## How the biaxial strain in the (11-20) plane sets the volume per atom of Zn2TeSe (P3m1)

At what biaxial strain in the (11-20) plane does the volume per atom of Zn2TeSe (P3m1) reach 26.25 Å³, to within 0.02 Å³? Calculations with PBE+D3 in SIESTA 5.4.2 answer the question. Any answer has to come from a short list, since runs are available at -1.5, -1, -0.5 and 0 % and nowhere in between.

A first calculation at -1.5 % comes out at 26.00 Å³. So far the value is too low. Since stretching a crystal usually gives it more volume, the next setting to try is -0.5 %, which gives 26.26 Å³. That settles it: -0.5 % gives 26.26 Å³, close enough to 26.25 Å³, after two runs.